Runs at different values of the pressure were performed with PET-OMAD-S in UPET in order to bring the lattice parameter c of OsO2 (rutile) to 3.1783 Å, within 0.0007 Å. The settings accessible to the calculations are restricted to 0, 2.5, 5 and 7.5 GPa.

A first run at 0 GPa gives 3.1828 Å.

It is known that pressure usually shortens the lattice parameters. With the value so far too high, 2.5 GPa was therefore calculated next, giving 3.1781 Å.

The target value, 3.1783 Å, is thus reached within the tolerance, and the search was stopped.

The setting that would give exactly 3.1783 Å is estimated by interpolation to be about 2.39 GPa.